Target: a volume per atom of 11.434 Å³ for ZrTa3C4 (C2/m), to within 0.009 Å³, by varying the strain along [100] under uniaxial stress. Calculations were done with PBEsol in VASP 6.6.1. Only -1.6, -0.8, 0, +0.8 and +1.6 % can be used as settings for the runs.

The first run, at -0.8 %, gives 11.299 Å³. At this stage the value is too low. Given that stretching a crystal usually gives it more volume, the next setting is +0.8 %, at 11.385 Å³. The last two points, joined by a straight line, meet the target at about +1.71 %. We used +1.6 %, the nearest setting, which gives 11.430 Å³. That falls within the tolerance, which ends the search after three runs.